## Which pressure sets the band gap of ZnSnO2 (P4mm) to a given value

Question: at what pressure does the band gap of ZnSnO2 (P4mm) reach 2.816 eV, within 0.060 eV? I answered this with GLLB-SC calculations in GPAW. The input structures are rev-vdW-DF2-relaxed. The setting can only take the values 0, 1.5, 3 and 6 GPa.

At 3 GPa the result is 2.169 eV. That is too low, and one run does not show which direction helps, so I ran 1.5 GPa as well: 2.586 eV. From a linear estimate the target lies at about 0.7 GPa, so next is 0 GPa, the closest available. It gives 2.849 eV. That is within the tolerance of the target, so the search stops here after three runs.

For reference, here are the runs in the sequence they were done.

| pressure (GPa) | band gap (eV) |
|---|---|
| 3 | 2.169 |
| 1.5 | 2.586 |
| 0 | 2.849 |